# Screening of crystals of three elements for a specified minimum direct gap

To find which of 11 crystals of three elements reaches a minimum direct gap of 5.4 eV to within 0.2 eV, candidates were calculated in turn using HSE06 as implemented in PySCF 2.15.1. The underlying structures are those obtained from an earlier relaxation with PBEsol. The candidates are listed below together with their known mean atomic masses.

| candidate | structure | mean atomic mass (u) |
|---|---|---|
| KZnSb | P6_3mc | 75.4 |
| KTlCl2 | P-3m1 | 78.6 |
| BaLiF3 | cubic perovskite | 40.3 |
| ZnSnSb2 | I-42d | 106.9 |
| TiSiO4 | Cmmm | 23.3 |
| SrZrO3 | R3m | 45.4 |
| SrTiO3 | P4mm | 36.7 |
| InAlSb2 | P3m1 | 96.3 |
| LaScO3 | P3m1 | 46.4 |
| CsK2Sb | Heusler | 83.2 |
| AlCuTe2 | I-42d | 86.4 |

Among crystals of three elements, a higher mean atomic mass has in earlier results mostly gone with a smaller minimum direct gap, which served as a guide in choosing the next candidate.

Starting with CsK2Sb, the calculation gives a minimum direct gap of 1.7 eV.

This is too low, so a crystal with a lower mean atomic mass is taken next: BaLiF3, with a mean atomic mass of 40.3 u. It gives 8.7 eV.

The result lies above the target, and the search moves to a higher mean atomic mass. For KZnSb (75.4 u) the calculation yields 0.9 eV.

A straight line through the last two results puts the target at a mean atomic mass of about 55.1 u. Of the remaining candidates, LaScO3 comes closest with 46.4 u, and it gives 5.3 eV.

This crystal is therefore the one that was sought, and the search ended there.